# Matching a required band gap within a set of crystals of four elements

The aim is to find, among 10 crystals of four elements, one with a band gap of 3.7 eV to within 0.1 eV. I compute the band gap for one candidate at a time using PBE+D3 in Quantum ESPRESSO. The geometries come from an earlier relaxation with PBE, not from the method used for the properties. Each candidate's mean atomic mass is known in advance, as listed in the following table.

```
candidate    structure  mean atomic mass (u)
AlIn4AsP4           Cm                    69
ZnBeCd2Se4          Pm                    77
ZnHgTeS           P3m1                   106
AlGaInSb3         Imm2                    96
Ca3Ag3SbP2         P-6                    70
Al2In3SbAs4        R3m                    82
Na7AgB4O10          P1                    21
AlGaInAs3         Imm2                    73
Cs2CdHgF6        Fm-3m                    69
Na7LiB4O10          P1                    17
```

Among crystals of four elements, a higher mean atomic mass has mostly gone with a smaller band gap in earlier results, and I rely on this to choose among the candidates. A first calculation for AlGaInAs3 yields 0.3 eV. Too low. A crystal with a lower mean atomic mass comes next, namely Na7LiB4O10 at 17 u, which gives 3.7 eV. This crystal is the one sought, as its value is close enough to 3.7 eV to meet the tolerance.